## The lattice parameter a of TiAlIrRu (P4mm) as a function of pressure

At which pressure does the lattice parameter a of TiAlIrRu (P4mm) reach 3.000 Å, within 0.002 Å? This is answered here by calculations with PET-OMat-S+D3(BJ) in UPET 0.3.1. For reference, the available settings are 0, 3, 6 and 9 GPa, and no others.

A first run is made at 6 GPa. The result is 3.011 Å. The value so far is too high. Since pressure usually shortens the lattice parameters, the next run moves to 9 GPa, which gives 3.000 Å. The value is now close enough to 3.000 Å, and the search ends after two runs.